At which share of Cd replaced by Mg does the Poisson's ratio of CdS (zinc blende) reach 0.371, within 0.001? I answer this with r2SCAN calculations in the unnamed code. The settings I can compute are limited to 0, 25, 50, 75 and 100 %.

My first run is at 50 %. It gives 0.357. Too low so far. I probe 75 % to see which way the value moves, and obtain 0.349. A straight line through the last two runs reaches the target at about 6 %. The nearest available setting is 0 %, which gives 0.371. This result lies within the tolerance of the target, and I stop after three runs.